**Memo: biaxial strain in the (001) plane needed to reach a target minimum direct gap for WMoO6 (Pm)**

Target: a minimum direct gap of 2.954 eV for WMoO6 (Pm), within 0.040 eV. The setting varied is biaxial strain in the (001) plane, and the minimum direct gap is calculated with r2SCAN using VASP. Relaxation of the crystal structures had been carried out with rVV10 beforehand. Only the following settings can be checked: -3, -1.5, 0, +1.5 and +3 %.

The first run, at 0 %, gives 2.679 eV.
A second point is needed to find the direction, as the value is too low. At −3 % it is 2.217 eV.
Drawing a straight line through the last two results puts the target near +1.8 %. At +1.5 %, the nearest setting available, the result is 2.854 eV.
The trend is right but the step was too small, so +3 % was tried next, giving 2.954 eV.
The result meets the target (2.954 eV) within tolerance. Search complete.

Below is the complete list of runs, kept in the order they were performed.

<table>
<tr><th>strain (%)</th><th>minimum direct gap (eV)</th></tr>
<tr><td>0</td><td>2.679</td></tr>
<tr><td>−3</td><td>2.217</td></tr>
<tr><td>1.5</td><td>2.854</td></tr>
<tr><td>3</td><td>2.954</td></tr>
</table>